Among 9 crystals that contain aluminium, one with an effective hole mass of 0.20 mₑ, within 0.04 mₑ, is sought. Candidates are calculated one at a time with GLLB-SC in GPAW 26.7.0. The structures were relaxed beforehand with r2SCAN.

For each candidate, the band gap is known from earlier calculations:

```
candidate         band gap (eV)
AlIn3AsP3 (P3m1)            1.3
GaAl3As4 (Cm)               1.8
Sc3AlN4 (P-43m)             4.6
ScAlGaInAs4 (Pm)            1.2
Y2Al3BN6 (Cm)               3.9
AlGa5P6 (C222)              2.6
YAl3O6 (R3)                 8.6
AlB2N3 (Cmc2_1)             7.0
Al2GaN3 (C222)              5.1
```

Among crystals that contain aluminium, a larger band gap mostly goes with a larger effective hole mass, according to earlier results. The search uses this.

1. The first result, for Sc3AlN4, is 3.41 mₑ.
2. The value is too high, so ScAlGaInAs4 is tried next for its smaller band gap of 1.2 eV. It gives 0.18 mₑ.

This is the crystal that was looked for, and the search ends.